Among 12 films that contain lead, we look for a crystal whose electron affinity equals 3.71 eV within 0.05 eV. Each candidate is calculated in turn with HSE06@PBE in GPAW. All crystal structures are relaxed beforehand with PBEsol. Earlier calculations provide the band gap for every candidate, as the following table shows.

```
candidate        crystal structure                    film  band gap (eV)
PbF2(111)                 fluorite                  13.6 Å          5.593
MgPbO2(100)                 P4/nmm                   8.0 Å          2.807
MgPbSe2(110)                     –  9 Å, Mg at the surface          1.749
CsPbI3(010)                   Pnma                   4.8 Å          3.870
PbSO3(010)                  P2_1/m                  10.6 Å          4.237
Pb3TeSe2(010)               P2_1/m                   8.8 Å          1.381
PbGeO3(001)                   C2/m                   6.7 Å          2.967
SnPbSe2(11-20)                R-3m                   8.5 Å          1.243
PbSe(001)                rock salt                  15.2 Å          0.969
BaPbH2Cl2(100)                   –  9 Å, Pb at the surface          2.913
SnPbTeSe(11-20)                R3m                   6.6 Å          0.688
PbI2(001)                   rutile                  11.8 Å          2.460
```

In earlier results for films that contain lead, the electron affinity is mostly smaller where the band gap is larger. This guides which candidate we examine next.

1. The search begins with PbSO3(010), which yields 2.68 eV.
2. Being below the target, this points to a crystal with a smaller band gap, and MgPbSe2(110), at 1.749 eV, yields 3.42 eV.
3. A linear estimate from the last two points suggests a band gap near 0.774 eV. The closest remaining candidate is SnPbTeSe(11-20), at 0.688 eV, giving 3.91 eV.
4. The straight line through the last two results meets the target at a band gap of about 1.121 eV, so SnPbSe2(11-20), with 1.243 eV, comes next. It gives 3.55 eV.
5. The last two results place the target at a band gap of about 0.996 eV on a straight line. Nearest among the remaining crystals is PbSe(001) (0.969 eV), which gave 3.68 eV.

This crystal is the one sought, and the search ends.